This section determines the share of Pb replaced by Ge for which PbSe (rock salt) attains a Debye temperature of 229.69 K, to within 7.00 K, using PBEsol calculations in VASP. For this question, the available settings are 0, 25, 50, 75 and 100 %. Runs at any setting in between cannot be made.

The search begins at 0 %, where the result is 205.46 K.

The search began at one of the two extreme settings, and the value obtained there was too low. This leaves only the settings on a single side as options, and 50 % was run next. It gave 251.96 K.

By a linear estimate from the two most recent runs, the target lies at about 26 %. The calculation at the nearest available setting, 25 %, gives 226.04 K.

This is within the tolerance, and the search ends here after three runs.